This search looks for a crystal among 11 crystals of space group R3m that contain sulfur whose band gap comes to 2.294 eV, to within 0.090 eV. Each is calculated in turn with revTPSS in VASP. Before this step, each structure was relaxed with PBEsol. Candidates with their known mean atomic mass:

<table>
<tr><th>candidate</th><th>mean atomic mass (u)</th></tr>
<tr><td>MgZn4S5</td><td>44.6</td></tr>
<tr><td>BiSbTe2S</td><td>123.6</td></tr>
<tr><td>Zn5SeS4</td><td>53.4</td></tr>
<tr><td>ZnCd3SeS3</td><td>72.2</td></tr>
<tr><td>Mg3Zn2Se2S3</td><td>45.8</td></tr>
<tr><td>CdHgS2</td><td>94.3</td></tr>
<tr><td>MgZn3S4</td><td>43.6</td></tr>
<tr><td>Zn2Pb3Se2S3</td><td>100.6</td></tr>
<tr><td>CaMgSO</td><td>28.1</td></tr>
<tr><td>Zn3Cd2S5</td><td>58.1</td></tr>
<tr><td>Pb5Te2Se2S</td><td>148.1</td></tr>
</table>

Among crystals of space group R3m that contain sulfur, earlier results link a higher mean atomic mass to a smaller band gap in most cases. The search uses this to pick the next candidate.

Starting point MgZn3S4, result 2.461 eV.

The result is above target, so Zn5SeS4, with a higher mean atomic mass of 53.4 u, is next. It gives 1.823 eV.

Straight-line estimate for mean atomic mass: 46.2 u. Of the remaining crystals, Mg3Zn2Se2S3 (45.8 u) comes closest. Result 2.265 eV.

This crystal meets the target within tolerance. The search stops here.